The task is to pick out, from 10 films with (11-20) faces, one that has an ionisation energy of 5.722 eV within 0.080 eV. We calculate the ionisation energy for a single candidate at a time with WC, run in SIESTA 5.4.2. The structures used here were not relaxed with the same method but had been relaxed beforehand with PBE.

The band gap of each candidate is already known from earlier calculations, and the table below lists it.

| candidate | crystal structure | film | band gap (eV) |
|---|---|---|---|
| In2SbP(11-20) | P3m1 | 8.9 Å | 1.1 |
| GaAlP2(11-20) | R3m | 9.7 Å | 1.0 |
| CsK3Cl4(11-20) | R-3m | 6.9 Å | 4.4 |
| SrGa2H2(11-20) | P-3m1 | 4.4 Å | 0.3 |
| Al2Ga3P5(11-20) | R3m | 5.8 Å | 0.5 |
| HfSiC2(11-20) | R3m | 8.3 Å | 0.7 |
| AlGa2P3(11-20) | P3m1 | 3.9 Å | 2.0 |
| AgBiAsI(11-20) | P3m1 | 4.3 Å | 1.2 |
| TiSiC2(11-20) | P3m1 | 6.4 Å | 0.8 |
| Mg3HgSeS3(11-20) | P3m1 | 6.2 Å | 2.3 |

A helpful pattern comes from earlier results for films with (11-20) faces: when the band gap is larger, the ionisation energy is mostly higher too. We use this to decide where to look.

1. For In2SbP(11-20), the first candidate, the result is 4.865 eV.
2. Since the result is too low, the next candidate should have a larger band gap. Mg3HgSeS3(11-20), at 2.3 eV, gives 5.705 eV.

That is close enough to 5.722 eV, which makes this crystal the one we wanted. We needed two runs to find it.